At which biaxial strain in the (0001) plane does the mean nearest-neighbour distance of InAlN2 (P3m1) reach 1.9637 Å, within 0.0010 Å? This was determined by PBEsol calculations in GPAW. Results can be obtained at -1.6, -0.8, 0, +0.8 and +1.6 %, but not at intermediate or further settings.

A first calculation at +1.6 % gives a value of 1.9665 Å. The result up to this point is too high. Given that stretching a crystal usually moves its atoms apart, the setting 0 % is taken next, and it gives 1.9556 Å. The results at 0 % and +1.6 % lie on either side of the target. A calculation at the intermediate setting +0.8 % yields 1.9611 Å. The search ends without a setting that satisfies the tolerance. The target, 1.9637 Å, falls between the results for the adjacent settings +0.8 % and +1.6 %. Of these, +0.8 % comes closest, giving 1.9611 Å. Interpolating linearly, the target would be reached at approximately +1.19 %.